For ZnIn2S4 (single layer), a film height of 9.696 Å is wanted, with a tolerance of 0.020 Å. The biaxial strain in its plane is changed from run to run, and the film height is calculated each time with PET-MAD-S 1.6 in UPET 0.3.1. It should be kept in mind that runs are possible at -2.4, -1.2, 0, +1.2 and +2.4 % and at no other settings.

First, the calculation is run at +2.4 %, giving 9.436 Å. A value that is too low was found at the first setting, which lies at the edge of the available range. All remaining candidates are on one side of it. 0 % is therefore chosen, and the result is 9.684 Å. The difference from the target, 9.696 Å, is now within the tolerance, so the search can be ended.